At what strain along [110] under uniaxial stress does the uniaxial stress of BeO (P4_2/mnm) reach 7.3 GPa, within 0.7 GPa? We answer this with LDA calculations in VASP. Only -2, -1, +1 and +2 % can be used as settings for the runs.

The run at +1 % comes out at 3.5 GPa.
More stretching needs more tensile stress, as is well established. With the value too low, the search moves to +2 % and obtains 6.9 GPa.
That meets the tolerance, and the search finishes after two runs.